Calculations with PBE in CP2K are used, one candidate at a time, to find which of 9 crystals of space group P3m1 that contain sulfur has a bulk modulus of 45.4 GPa to within 2.0 GPa.

The table below lists the formation energy of each candidate, taken from earlier calculations.

```
candidate  formation energy (eV/atom)
CdHgTeS                       -0.2949
Cd4TeSeS2                     -0.5700
Hg3TeSeS                      -0.1968
CdZnS2                        -0.7400
Hg4TeSeS2                     -0.1474
ZnCdHgS3                      -0.5320
MnZnSO                        -1.0771
TiWSeS                        -0.5044
Cd2HgTe2S                     -0.3845
```

Within crystals of space group P3m1 that contain sulfur, earlier results show that the bulk modulus is mostly lower where the formation energy is higher. This tendency guides the selection. Starting with MnZnSO, the calculation gives 85.7 GPa. Since the value is too high, a crystal with a higher formation energy is chosen next. This is CdZnS2, with -0.7400 eV/atom, and it gives 58.8 GPa. Drawing a straight line through the last two results places the target near a formation energy of -0.5721 eV/atom. The closest remaining candidate is Cd4TeSeS2, with -0.5700 eV/atom, which yields 44.2 GPa. At 44.2 GPa, the result for Cd4TeSeS2 meets the target. In all, three runs were needed.